For ZrTiO4 (Pmmm), the strain along [001] under uniaxial stress giving a mean nearest-neighbour distance of 2.0138 Å within 0.0006 Å is searched for, using r2SCAN as implemented in VASP. The settings considered here are restricted to -1, 0, +1 and +2 %.

At +2 %, a value of 2.0150 Å is obtained.

It is known that stretching a crystal usually moves its atoms apart. With the current value too high, the calculation was therefore repeated at 0 %, which yielded 2.0090 Å.

Since the target is bracketed by the runs at 0 % and +2 %, an intermediate setting, +1 %, is chosen. It yields 2.0122 Å.

No setting was found that meets the target. The results for +1 % and +2 %, which are adjacent, enclose 2.0138 Å, yet both lie outside the tolerance. The nearest value, 2.0150 Å, is obtained with +2 %, and a straight line between the two results reaches the target at roughly +1.6 %.

The calculations are summarised below in the order of their execution.

| strain (%) | mean nearest-neighbour distance (Å) |
|---|---|
| 2 | 2.0150 |
| 0 | 2.0090 |
| 1 | 2.0122 |